### Value of the thickness of a film with (0001) faces for a chosen electron affinity in BeF2 (P3_121)

At which thickness of a film with (0001) faces does the electron affinity of BeF2 (P3_121) reach 2.123 eV, within 0.004 eV? r2SCAN calculations in GPAW 26.7.0 answer this. Calculations are available only at the following settings: 7, 8.7, 10.4 and 12.2 Å.

Starting at 7 Å, the value comes out as 2.113 eV. A value that is too low at an extreme setting leaves one direction open. The search moves to 10.4 Å, which gives 2.161 eV. Since the results at 7 Å and 10.4 Å bracket the target, a run at 8.7 Å comes next and gives 2.123 eV. The target of 2.123 eV is thus met within the tolerance, and the search stops here.